Calculations with LDA, run in VASP, can tell us at which biaxial strain in the (100) plane the minimum direct gap of Si2GeSnO8 (Imm2) comes to 2.326 eV, within a tolerance of 0.030 eV. The crystal structures used here had been relaxed beforehand with a different method, PBEsol. Only the following settings can be computed: -1.2, 0, +1.2 and +2.4 %.

The first run, at 0 %, gives 2.562 eV. That is too high, and a single run does not show which way to move, so a second run is made at +1.2 %. It gives 2.332 eV. With this, the target of 2.326 eV is met within the tolerance, and no further runs are needed.